# Finding the share of Te replaced by S that gives BiSb3Te4Se2 (Cm) a chosen volume per atom

To find the share of Te replaced by S at which BiSb3Te4Se2 (Cm) has a volume per atom of 28.21 Å³ within 0.30 Å³, runs at several settings are calculated with PBE+D3(BJ) in VASP. Calculations are available only at 0, 25, 50, 75 and 100 %.

A first run at 75 % yields 26.24 Å³. That is too low. To find out which way the value moves, a second run is made at 100 %, and it gives 24.91 Å³. Going the other way, the next run is at 50 %, which gives 28.09 Å³. Since the value is now within the tolerance, no further runs are needed. The search took three runs in all.